Bi5Sb3 (R3m): matching a target volume per atom by varying the pressure

The task was to set the pressure so that Bi5Sb3 (R3m) had a volume per atom of 31.38 Å³, within 0.20 Å³. Calculations with r2SCAN in the unnamed plane-wave code answered it. The answer had to come from runs at 0, 1.5, 3 and 4.5 GPa. Those were the only settings allowed.

First we tried 0 GPa. That gave 34.97 Å³. The current value was too high. The next step followed from the fact that pressure lowers the volume per atom. We chose 3 GPa. It gave 32.28 Å³. We drew a straight line through the last two results. It hit the target near 4.0 GPa. We ran the closest setting, 4.5 GPa, and got 31.40 Å³. This was within the tolerance. The search stopped.

For reference, every run is listed below in the order it was made.

\begin{tabular}{lr}
\hline
pressure (GPa) & volume per atom (Å³) \\
\hline
0 & 34.97 \\
3 & 32.28 \\
4.5 & 31.40 \\
\hline
\end{tabular}